**Searching crystals of space group Fm-3m for a target effective electron mass**

In this example we search 10 crystals of space group Fm-3m for an effective electron mass of 0.47 mₑ, allowing 0.01 mₑ, and we calculate the effective electron mass of one candidate at a time with WC in SIESTA 5.4.2. The table below gives the band gap of every candidate, taken from earlier calculations.

```
candidate   band gap (eV)
Ca6Sb2AsN             0.6
KLaTi2O6              1.7
BaSrZr2O6             3.1
Cs2AgSbCl6            1.1
Ba2LaPO6              4.3
Ca2TiPbO6             1.9
Rb2SnCl6              2.0
Ba2TiPbO6             1.2
Sr2TiPbO6             1.6
Sr2ZrHfO6             3.4
```

For crystals of space group Fm-3m, earlier results suggest that the band gap and the effective electron mass tend to rise together: a larger band gap mostly comes with a larger effective electron mass. This helps us choose among the candidates.

1. For the first candidate, Cs2AgSbCl6, the effective electron mass comes to 0.36 mₑ.
2. As the last result is too low, we pick Rb2SnCl6, whose band gap of 2.0 eV is larger, and find 0.44 mₑ.
3. To raise the result, a candidate with a larger band gap is selected: Sr2ZrHfO6 (3.4 eV), giving 0.47 mₑ.

This crystal thus meets the target of 0.47 mₑ within the tolerance, and the search is complete after three runs.